# Minimum optical phonon frequency of TiSe2 (CdI2 type) as a function of pressure

Calculations with r2SCAN+D3(BJ) in VASP 6.6.1 are used to locate the pressure at which the minimum optical phonon frequency of TiSe2 (CdI2 type) equals 155.64 cm⁻¹ to within 0.50 cm⁻¹. Runs are available only at 0, 1.5, 3 and 6 GPa.

The search starts at 3 GPa, where the value is 151.27 cm⁻¹. The result is below the target. To learn the direction, a run at 0 GPa follows, which gives 145.67 cm⁻¹. A straight line through the last two runs reaches the target at about 5.3 GPa. The nearest available setting, 6 GPa, gives 155.99 cm⁻¹. This meets the target of 155.64 cm⁻¹ within the allowed deviation. No further runs are needed.

The following table gives every run in the sequence in which it was carried out.

| pressure (GPa) | min. optical phonon at Γ (cm⁻¹) |
|---|---|
| 3 | 151.27 |
| 0 | 145.67 |
| 6 | 155.99 |